# VCrNi8 (P4/m): determination of the biaxial strain in the (001) plane that yields a target minimum optical phonon frequency

For VCrNi8 (P4/m), the biaxial strain in the (001) plane is varied until the minimum optical phonon frequency comes within 1 cm⁻¹ of 144 cm⁻¹, with each setting calculated in SevenNet at the SevenNet-0 level. Runs are restricted to the settings -2.4, -1.2, 0, +1.2 and +2.4 %.

A first calculation at +2.4 % yields 126 cm⁻¹. With the first run made at a limit of the range and its value too low, settings on only one side are left for consideration. 0 % is selected next. The result is 135 cm⁻¹.

From a linear estimate based on the last two results, the target is expected near −2.4 %. The closest setting that can be used is −2.4 %, where 153 cm⁻¹ is obtained. A linear estimate places the target at about −1.2 %. Since −1.2 % is the nearest setting available, the next run is made there, with a result of 144 cm⁻¹. With this result inside the tolerance, the search is complete after four runs.